Electron affinity of SiGe (wurtzite) as a function of thickness of a hydrogen-capped film with (11-20) faces

The question is at which thickness of a hydrogen-capped film with (11-20) faces the electron affinity of SiGe (wurtzite) reaches 3.33 eV, within 0.02 eV. We answer it with LDA calculations in SIESTA 5.4.2. The structures used here were first relaxed with r2SCAN. The tabulated values were then calculated on those fixed structures. Only the settings 5.9, 7.9, 9.9 and 11.9 Å can be used here, so any value in between has to be judged from these runs.

We start at 5.9 Å. This gives 3.00 eV. We began at the edge of the range of settings, and the value fell short. The search can only continue on the remaining side, and the next candidate is 7.9 Å, giving 3.18 eV. The direction was right, but the step was too short. The next run, further on at 9.9 Å, gives 3.34 eV. That meets the target within the tolerance, which ends the search after three runs.

All of the runs discussed so far are summarised below, in the order in which they were performed.

| thickness (Å) | electron affinity (eV) |
|---|---|
| 5.9 | 3.00 |
| 7.9 | 3.18 |
| 9.9 | 3.34 |